Which of 11 crystals that contain chlorine has a minimum direct gap of 2.13 eV, within 0.10 eV? To answer this, the minimum direct gap is calculated candidate by candidate at the r2SCAN level using VASP 6.6.1. Structural relaxation was carried out beforehand at the PBEsol level.

The mean atomic mass, already known for every candidate, is listed below.

| candidate | structure | mean atomic mass (u) |
|---|---|---|
| InTlBrCl | P4mm | 108.6 |
| MgCl2 | P6_3/mmc | 31.7 |
| K2BrClO6 | Cm | 29.0 |
| KInBrCl | P4mm | 67.3 |
| NaAgCl2 | P4/mmm | 50.4 |
| Rb3Sb2Cl9 | P321 | 58.5 |
| LuCuNCl | P3m1 | 72.0 |
| Cs2SnPbBr3Cl3 | Pmmm | 93.8 |
| FePCl | Pmn2_1 | 40.8 |
| LaB2ClO4 | P-1 | 32.5 |
| In4N3Cl3 | Cm | 60.8 |

Among crystals that contain chlorine, previous calculations show that a higher mean atomic mass generally accompanies a smaller minimum direct gap. The selection is informed by this correlation. The search starts with LaB2ClO4, yielding 5.30 eV. The result is above the target, so Cs2SnPbBr3Cl3, with a higher mean atomic mass of 93.8 u, is calculated next and gives 1.16 eV. A straight line through the last two results places the target at a mean atomic mass of about 79.4 u. Of the remaining candidates, LuCuNCl (72.0 u) comes closest and gives 2.61 eV. On the basis of the results obtained and the rule guiding the search, the sought crystal is expected to have a mean atomic mass between 72.0 u and 93.8 u. None of the remaining untested candidates falls within this interval, and the search therefore ends without a match after three runs. The closest result was obtained for LuCuNCl, at 2.61 eV.